Target: a maximum zone-centre phonon frequency without LO shift of 343 cm⁻¹ for Ga4SeS3 (P3m1), within 1 cm⁻¹, to be reached by adjusting the biaxial strain in the (0001) plane. Runs use PBE+D3(BJ) in VASP. The settings open to us are limited to 0, +0.5, +1 and +1.5 %.

A first calculation at +0.5 % yields 346 cm⁻¹.

The result lies above the target, so a second run at +1 % is needed to find the direction. It gives 343 cm⁻¹. Close enough to 343 cm⁻¹, and the search stops here.